The question here is which biaxial strain in the (10-10) plane brings the in-plane stress of WSiC2 (P3m1) to -5.3 GPa, with a tolerance of 1.0 GPa. The runs were done with PBE in VASP. Keep in mind that runs can be done only at -2.4, -1.2, +1.2 and +2.4 %.

The search begins with a run at -2.4 %, which gives -11.7 GPa.

The current result is too low. We know that more stretching needs more tensile stress, so we move to +1.2 %, and the value there is 5.7 GPa.

From the last two runs, a linear estimate places the target at about -1.1 %. At -1.2 %, the nearest available setting, we obtain -5.9 GPa.

That is within the tolerance, which ends the search after three runs.